## Which of the films that contain fluorine meets an ionisation energy target

Of 12 films that contain fluorine, which reaches an ionisation energy of 5.975 eV (tolerance 0.200 eV)? Each candidate is calculated in turn with PBEsol in GPAW 26.7.0. Earlier calculations give the following band gap for the candidates.

| candidate | crystal structure | film | band gap (eV) |
|---|---|---|---|
| CaF2(010) | Pnma | 3.6 Å | 7.7 |
| NaF(110) | rock salt | 13.1 Å | 5.0 |
| ZnPbPF(100) | P4/nmm | 7.9 Å | 1.2 |
| CaCdF4(11-20) | R-3m | 5.7 Å | 3.8 |
| SnF2(001) | P2_12_12_1 | 12.4 Å | 3.4 |
| NaBF4(001) | Cmcm | 13.7 Å | 7.7 |
| BaSrF4(100) | P4/nmm | 8.4 Å | 5.6 |
| KF(110) | rock salt | 15.0 Å | 4.8 |
| BaCa2F6(10-10) | P-3m1 | 7.0 Å | 5.9 |
| Cs3H3Br2F4(100) | – | 9 Å, Br at the surface | 4.0 |
| Na4H3F(110) | P4/mmm | 11.8 Å | 3.5 |
| Ca2SF2(11-20) | – | 10 Å, Ca at the surface | 3.1 |

Among films that contain fluorine, those with a larger band gap have mostly had a higher ionisation energy in earlier results. The choice follows this trend.

First candidate: Ca2SF2(11-20), with an ionisation energy of 4.629 eV. Since the value is below the target, KF(110) follows, with its larger band gap of 4.8 eV. It gives 5.638 eV. From a linear estimate the target lies at a band gap of about 5.4 eV. BaSrF4(100), with 5.6 eV, comes nearest of those left and gives 6.484 eV. The last two results, joined by a straight line, place the target near a band gap of 5.1 eV. Of the remaining candidates, NaF(110) (5.0 eV) is closest. Result 6.241 eV. Search ended without a match after four runs. From the results so far and the search rule, the wanted crystal should have a band gap between 4.8 eV and 5.0 eV, but no untried candidate falls in that range. Closest result: NaF(110), at 6.241 eV.